A search of films that contain silicon by density of states near the Fermi level

Which of 12 films that contain silicon has a density of states near the Fermi level of 0.427 states/eV per atom, within 0.020 states/eV per atom? To find out, I calculated the density of states near the Fermi level for one candidate at a time. I used PBEsol in GPAW.

Earlier calculations give the mean nearest-neighbour distance for every candidate. We collect them in the following table.

| candidate | crystal structure | film | mean nearest-neighbour distance (Å) |
|---|---|---|---|
| Si4GeC(11-20) | P3m1 | 5.5 Å | 2.11 |
| W2Si3Ge(010) | Amm2 | 6.9 Å | 2.54 |
| CaAlSi(11-20) | P-6m2 | 4.2 Å | 2.63 |
| SiGe2Pb(11-20) | R3m | 10.4 Å | 2.49 |
| Si2GeSnC2(11-20) | P3m1 | 7.0 Å | 1.98 |
| Si2GeC(010) | Cm | 5.1 Å | 2.00 |
| Mn2CdSi(110) | P4/mmm | 3.9 Å | 2.52 |
| CoCuSi2(010) | Pmc2_1 | 16.9 Å | 2.29 |
| WMoSi4(010) | P2_1/m | 6.8 Å | 2.55 |
| TiNbSi2(010) | Cmmm | 4.5 Å | 2.57 |
| SiGe2C(100) | Pmn2_1 | 6.2 Å | 2.02 |
| Ba3Al2Si2(010) | Immm | 12.5 Å | 2.90 |

Among films that contain silicon, a larger mean nearest-neighbour distance mostly goes with a higher density of states near the Fermi level. This is known from earlier results. It helps us choose the next candidate.

First, Mn2CdSi(110) is calculated. The result is 0.840 states/eV per atom. This result is too high. So the next candidate should have a smaller mean nearest-neighbour distance. I chose SiGe2C(100), with a mean nearest-neighbour distance of 2.02 Å. It gives 0.213 states/eV per atom. Following a linear estimate, the target should lie at a mean nearest-neighbour distance of about 2.19 Å. No remaining crystal is closer to this than Si4GeC(11-20), at 2.11 Å. Its result is 0.303 states/eV per atom. The last two results define a straight line. On this line, the target lies at a mean nearest-neighbour distance of about 2.23 Å. The next candidate is CoCuSi2(010), with 2.29 Å. It gives 0.408 states/eV per atom. This crystal meets the target. No further candidates need to be checked.